Finding the pressure that gives Ba4Ti3O10 (Cmce) a chosen volume per atom

For Ba4Ti3O10 (Cmce), the volume per atom is to reach 13.68 Å³, within 0.05 Å³. The pressure needed for this is found with PET-OMat-S calculations in UPET. The calculations cover only the settings 0, 3, 6 and 9 GPa.

The first run, at 0 GPa, gives 14.39 Å³. The next run uses 6 GPa and gives 13.68 Å³. This choice follows from the last result, which was too high, and from the fact that pressure lowers the volume per atom. With this, the target is reached. Two runs were needed in total.